For BaSrZr2O6 (Amm2), the biaxial strain in the (100) plane that gives a band gap of 5.079 eV within 0.003 eV is determined with HSE06@PBE, using GPAW. Before these calculations, the structures were relaxed with PBE. Calculations can be carried out at 0, +0.8, +1.6 and +2.4 % and at no other settings.

A first run is made at 0 % and gives 5.070 eV.

+0.8 % was chosen next and gave 5.085 eV. It was selected because the first run, made at an extreme setting, gave a value that was too low, which leaves only the settings on one side. 5.079 eV is bracketed by the results for 0 % and +0.8 %, two neighbouring settings, but neither result is within the tolerance, so no setting is found. The nearest result, 5.085 eV, was obtained for +0.8 %. Interpolation along a straight line between the two gives about +0.48 %.